Calculations with r2SCAN in VASP 6.6.1 are used to find the pressure at which the band gap of Al2GaN3 (C222) equals 3.927 eV within 0.004 eV. The choice is limited to 0, 2.5, 5 and 7.5 GPa, since calculations are possible at these settings and at no others.

A first run at 0 GPa yields 3.828 eV. The opening run, at the extreme setting, gave a value below the target. That leaves settings on a single side, and 2.5 GPa came next, with a result of 3.910 eV. Still short of the target in the right direction, the search continues at 5 GPa. It gives 3.919 eV. A linear estimate puts the target at roughly 7.2 GPa, so the next run is at 7.5 GPa, the closest setting. It gives 3.928 eV. Since the result is within the tolerance, the search ends.